Search over strain along [001] under uniaxial stress for a wanted band gap in KAuO2 (Cmcm)

For KAuO2 (Cmcm), find the strain along [001] under uniaxial stress that gives a band gap of 1.49 eV, within 0.01 eV. Method PBE, program VASP 6.6.1. The settings are limited to -2, -1, 0, +1 and +2 %.

Run 1, at -2 %, gives 1.54 eV.

Value too high at the extreme setting of the first run. That leaves settings on one side only. Next: 0 %, giving 1.42 eV.

A straight line through the last two runs reaches the target near -1.2 %. The nearest available setting is -1 %, which gives 1.48 eV.

The target of 1.49 eV is met within tolerance, so the search stops here.